The biaxial strain in the (110) plane at which TiRu (CsCl type) reaches a target strain normal to the plane

We determine the biaxial strain in the (110) plane at which TiRu (CsCl type) has a strain normal to the plane of -1.101 %. The tolerance is 0.100 %. Calculations use PBE as implemented in VASP. Calculations are available only at -1.6, -0.8, +0.8 and +1.6 %.

We begin with +0.8 %, which gives -0.716 %.

The current result is too high. It is known that a crystal that is stretched in a plane usually gets thinner across it. This points to +1.6 %, which yields -1.443 %. Settings +0.8 % and +1.6 % are adjacent, and their results enclose the target of -1.101 %. Neither is within the tolerance. The search therefore ends without a match. The nearest result is -1.443 %, obtained with +1.6 %. Interpolation suggests about +1.22 %.